Finding a crystal with a target minimum direct gap among crystals of space group R3m

This search targets a minimum direct gap of 1.0 eV (within 0.1 eV) among 16 crystals of space group R3m. I calculate candidates one by one with PBEsol in CP2K. For the crystal structures, I relied on a prior relaxation performed with PBE.

The following table lists the mean atomic mass of all candidates, which is known beforehand.

| candidate | mean atomic mass (u) |
|---|---|
| Cd5Te4Se | 115.14 |
| Al6GaP7 | 32.03 |
| TaGaC2 | 68.67 |
| YSc2GaN4 | 38.07 |
| YSc2In2N5 | 47.85 |
| Si7GeC8 | 22.83 |
| Zn5Se2S3 | 58.10 |
| YSc2InN4 | 43.71 |
| CuAsSe2 | 74.10 |
| LiCuHBr | 37.85 |
| Zn4CdSeS4 | 58.11 |
| Si4SnC5 | 29.11 |
| Si4GeC5 | 24.50 |
| AlIn4P5 | 64.11 |
| MgPbSeS | 85.63 |
| BaTiO3 | 46.64 |

I guide the selection by a trend seen in earlier results for crystals of space group R3m: a higher mean atomic mass mostly comes with a smaller minimum direct gap.

1. Al6GaP7 is calculated first and gives 2.0 eV.
2. The value lies above the target, so I select Zn4CdSeS4, with a higher mean atomic mass of 58.11 u. I find 0.5 eV.
3. Drawing a straight line through the two most recent results, I place the target at a mean atomic mass of about 49.42 u. Among those left, YSc2In2N5 (47.85 u) lies nearest and gives 1.1 eV.

I therefore take this crystal as the one I was looking for, since its result meets the target within the tolerance. In total I made three runs.